This example shows how to search 14 crystals of two elements for an effective hole mass of 1.0 mₑ, to within 0.1 mₑ, by calculating the effective hole mass of one candidate at a time with optB86b-vdW in VASP. Here is the band gap of each candidate, as found in earlier calculations.

```
candidate    structure  band gap (eV)
SnS2         CdI2 type            1.2
TiO2          I4_1/amd            2.0
BaSe3           P4/mbm            0.9
SrS          rock salt            2.4
SiO2            rutile            5.3
GeC               R-3m            0.5
GeC           P6_3/mmc            1.0
SiC           P6_3/mmc            1.1
ZnTe       zinc blende            1.1
SiGe       zinc blende            0.6
KBr          CsCl type            4.1
TlBr         CsCl type            1.8
InP        zinc blende            0.5
SrSe         rock salt            2.2
```

Earlier results for crystals of two elements show that those with a larger band gap mostly have a larger effective hole mass. We use this to guide our choice.

We start with SrS, whose effective hole mass comes out as 0.5 mₑ.

That falls short of the target, so we choose a candidate with a larger band gap, namely KBr at 4.1 eV. The calculation gives 1.1 mₑ.

This is within the tolerance, so this crystal is the one we were looking for.